This section identifies which of 14 crystals of space group Cm that contain phosphorus has a band gap of 0.242 eV, within 0.050 eV. The band gap is calculated for one candidate at a time with PBEsol+D3 in GPAW. A relaxation with PBEsol preceded these calculations and supplied the crystal structures. The table below lists the candidates together with their known mean atomic mass.

\begin{tabular}{lr}
\hline
candidate & mean atomic mass (u) \\
\hline
In3SbAsP & 95.35 \\
AlGa2In3As3P3 & 69.05 \\
AlGa5P5N & 45.37 \\
AlGa3Bi2SbP & 100.86 \\
Al5GaAs3P3 & 43.53 \\
Ga5As3P2 & 63.53 \\
AlGa5P3N3 & 42.55 \\
AlGa5P6 & 46.79 \\
Al6SbAs4P & 51.19 \\
Al3GaBi2SbP & 90.17 \\
AuHgPbP2 & 133.34 \\
Ga2Sb2As3P & 79.84 \\
Al4AsP3 & 34.47 \\
AlIn3SbP3 & 73.27 \\
\hline
\end{tabular}

The choice of candidates rests on a trend seen in earlier results for crystals of space group Cm that contain phosphorus, where a higher mean atomic mass mostly comes with a smaller band gap.

The first candidate is AlIn3SbP3, with a band gap of 0.000 eV. This is too low, so a crystal with a lower mean atomic mass is taken next: Ga5As3P2, whose mean atomic mass is 63.53 u. It gives 0.994 eV. The last two results, taken on a straight line, point to a mean atomic mass of about 70.90 u. The closest remaining crystal, AlGa2In3As3P3 with 69.05 u, gives 0.222 eV. This crystal thus meets the target of 0.242 eV within the tolerance and ends the search after three runs.